Which share of Cs replaced by Rb yields a mean nearest-neighbour distance of 3.8803 Å (within 0.0080 Å) for CsI (CsCl type)? We answer with r2SCAN+D3(BJ) calculations in VASP. The set of possible settings consists of 0, 33.3, 66.7 and 100 % and nothing in between.

A first run at 0 % returns 3.9550 Å. We start at the end of the available settings, and the value comes out too high. The remaining settings all lie on one side, so we take 66.7 % next and find 3.8187 Å. The linear estimate from the last two runs points to about 37 %. We run at 33.3 %, the closest available setting, and obtain 3.8820 Å. That is close enough to the target 3.8803 Å, and the search ends. It takes three runs in total.

The following table collects the runs in the sequence in which they are carried out.

| share replaced (%) | mean nearest-neighbour distance (Å) |
|---|---|
| 0 | 3.9550 |
| 66.7 | 3.8187 |
| 33.3 | 3.8820 |